**The maximum zone-centre phonon frequency without LO shift of crystals that contain sulfur and the search for a wanted value**

We seek, among 14 crystals that contain sulfur, a crystal with a maximum zone-centre phonon frequency without LO shift of 148.3 cm⁻¹ to within 20.0 cm⁻¹. Each candidate is calculated in turn with LDA, using VASP.

As a starting point, the following table lists the mean nearest-neighbour distance for each candidate, as known from earlier calculations.

| candidate | mean nearest-neighbour distance (Å) |
|---|---|
| AlCuSeS (R3m) | 2.252 |
| Ga2CS (P3m1) | 2.046 |
| In2CS (P3m1) | 2.250 |
| HgS (zinc blende) | 2.527 |
| Be3CdSe3S (R3m) | 2.218 |
| TiSnS4 (I-4) | 2.274 |
| Li2SO3 (Cc) | 1.660 |
| SnS2 (CdI2 type) | 2.561 |
| Hg4TeSe2S (Amm2) | 2.599 |
| LiFeSeS (P3m1) | 2.190 |
| SnS (rock salt) | 2.846 |
| CdPbS2 (P-4m2) | 2.588 |
| HgS (rock salt) | 2.710 |
| In2SeS (R3m) | 2.564 |

Earlier results for crystals that contain sulfur show that those with a larger mean nearest-neighbour distance mostly have a lower maximum zone-centre phonon frequency without LO shift. This guides the choice among the candidates.

For the first candidate, CdPbS2, the maximum zone-centre phonon frequency without LO shift is found to be 268.2 cm⁻¹. This is too high, so a crystal with a larger mean nearest-neighbour distance comes next: HgS (rock salt), whose mean nearest-neighbour distance is 2.710 Å. It gives 156.7 cm⁻¹. This meets the target 148.3 cm⁻¹ within the tolerance, and the search among the crystals concludes after two runs.